## How the pressure is chosen to give Cs3Sb2Cl9 (P321) a wanted band gap

A value of the pressure is looked for at which the band gap of Cs3Sb2Cl9 (P321) lies within 0.030 eV of 1.773 eV. The calculations are done in GPAW with PBEsol. The choice of settings is limited, since a run can be set up only at 0, 2, 4, 6 and 8 GPa.

At 8 GPa, the first run gives 1.599 eV.
A value that is too low was found at the first setting, which lies at the edge of the available range. All remaining candidates are on one side of it. 4 GPa is therefore chosen, and the result is 1.847 eV.
A straight line through the last two runs reaches the target at about 5.2 GPa. The nearest setting available is 6 GPa, where 1.719 eV is obtained.
The target of 1.773 eV lies between the results for the neighbouring settings 4 GPa and 6 GPa, but neither result is within the tolerance. No setting meets the target. The closest is 6 GPa, with 1.719 eV. A straight line between the two results reaches the target at about 5.2 GPa.